For GeSnSeS (Pm), we search for the biaxial strain in the (001) plane that brings the band gap to 1.50 eV. A result within 0.03 eV counts as a match. The method is GLLB-SC, and the program is GPAW. Before these calculations, the structures had been relaxed with a different method, rev-vdW-DF2. The runs are limited to -2, -1, 0, +1 and +2 %.

At 0 %, the first run gives 1.27 eV.

The result is too low. One run is not enough to show the direction. So we also run at −1 %, which gives 1.13 eV.

From the last two runs, a straight line puts the target near +1.6 %. We use +2 %, which is nearest. This gives 1.51 eV.

This is within the tolerance of the target, so the search ends.